The task is to find the pressure that brings the Young's modulus of C (diamond) to 1032.79 GPa within 3.00 GPa. I use PET-OMAD-S in UPET for each run. For the calculations, I am limited to 0, 4, 8 and 12 GPa.

Starting at 4 GPa, I get 1052.56 GPa. This is too high, and one run does not tell me which way to go, so I try 8 GPa. It gives 1073.98 GPa.

A linear estimate from the last two runs puts the target at about 0.3 GPa. I use the nearest setting, 0 GPa, and obtain 1031.28 GPa. With this I have met the target of 1032.79 GPa after three runs.